A chosen minimum direct gap sought among crystals that contain zinc

For 12 crystals that contain zinc, the aim was to find one with a minimum direct gap of 2.10 eV, within 0.08 eV. The minimum direct gap was obtained one candidate at a time, with PBEsol in Quantum ESPRESSO 7.5. Before these calculations, the structures were relaxed with PBE. The following table lists the mean atomic mass of each candidate, as already known:

| candidate | mean atomic mass (u) |
|---|---|
| ZnCd2Te3 (P6_3mc) | 112.2 |
| CaZn2TeS2 (Imm2) | 60.4 |
| ZnSnO3 (R-3) | 46.4 |
| Ca4ZnO5 (I4/mmm) | 30.6 |
| Zn2As2O7 (C2/m) | 35.7 |
| ZnSn3Te3Se (R3m) | 110.4 |
| Zn2BeTeS2 (Imm2) | 55.2 |
| Mg3Zn3N4 (P2/m) | 32.5 |
| Zn3CdTe4 (P3m1) | 102.4 |
| ZnPdO2 (Pmna) | 50.9 |
| Zn3Cd3Se5S (P3m1) | 80.0 |
| ZnF2 (rutile) | 34.5 |

Earlier results for crystals that contain zinc show that those with a higher mean atomic mass mostly have a smaller minimum direct gap, and this was used to guide the choice of candidates. The first calculation was done for Zn2BeTeS2 and gave a minimum direct gap of 1.26 eV. Too low, so the search moved to a lower mean atomic mass, choosing Ca4ZnO5 at 30.6 u. It gave 2.58 eV. A straight line through the last two results puts the target at a mean atomic mass of about 39.5 u. Of the candidates left, Zn2As2O7 comes nearest (35.7 u), and it gave 2.11 eV. The tolerance is met, so this is the crystal that was being looked for.